Finding the pressure that gives ReMoSe4 (P-6m2) the wanted lattice parameter c

The question here is at which pressure the lattice parameter c of ReMoSe4 (P-6m2) reaches 12.40 Å, within 0.02 Å. We answer it with PBE+D3(BJ) calculations in GPAW. Only a fixed set of settings is available for runs, namely 0, 1.5, 3 and 4.5 GPa.

At 0 GPa, the first calculation gives 12.63 Å. Running 3 GPa next gives 12.35 Å. The choice of side comes from the fact that pressure usually shortens the lattice parameters, and the value before it was too high. With 0 GPa and 3 GPa on either side of the target, 1.5 GPa is the natural next step. It gives 12.47 Å. Between the neighbouring settings 1.5 GPa and 3 GPa, the result passes 12.40 Å, but neither run is close enough to count. The best we have is 3 GPa, with 12.35 Å. If the result changed linearly between the two, the target would be reached at about 2.4 GPa.